This search asks at which biaxial strain in the (110) plane the mean nearest-neighbour distance of Na3BrCl2 (I4/mmm) reaches 2.8103 Å, within 0.0020 Å. PBEsol calculations in VASP answer it. The data set contains runs at 0, +1, +2 and +3 % only.

A first run at 0 % returns 2.7945 Å.
The current value is too low, and stretching a crystal usually moves its atoms apart. The search therefore continues with +1 %, where it finds 2.8058 Å.
We keep the direction and extend the step to +3 %, which returns 2.8257 Å.
The target lies between the results at +1 % and +3 %, so the next run goes to +2 %, between them. It gives 2.8166 Å.
The search ends without a match. The target of 2.8103 Å lies between the results for the neighbouring settings +1 % and +2 %, yet both miss the tolerance. Of the two, +1 % comes closest with 2.8058 Å. Linear interpolation puts the target at roughly +1.4 %.